At what shear strain ε_xy does Au (fcc) have an energy above the undeformed crystal of 2.4 meV/atom, within 0.2 meV/atom? Calculations with PBEsol in the unnamed plane-wave code answer this. Calculations are available only at the following settings: +0.29, +0.57, +0.86, +1.14, +1.43, +1.71 and +2 %.

The first run, at +1.43 %, gives 1.6 meV/atom.

So far the result is too low, and the energy rises as the crystal is deformed further. The search therefore moves to +2 %, which gives 3.1 meV/atom.

The runs at +1.43 % and +2 % enclose the target. The next one, at +1.71 %, returns 2.3 meV/atom.

With that, the result lies within the tolerance, and the search stops after three runs.